Using MACE-MPA-0+D3(BJ) in MACE, we look for the biaxial strain in the (001) plane at which Zr2BrN2Cl (Pmm2) reaches a volume per atom of 20.62 Å³, allowing 0.02 Å³ either way. The available settings are -0.8, 0, +0.8 and +1.6 %, and no others can be run.

Starting at +1.6 %, we get 20.93 Å³. We know that stretching a crystal usually gives it more volume. With the current value too high, that points toward 0 %, which comes out at 20.63 Å³. The target of 20.62 Å³ is met within the tolerance, and the search ends here.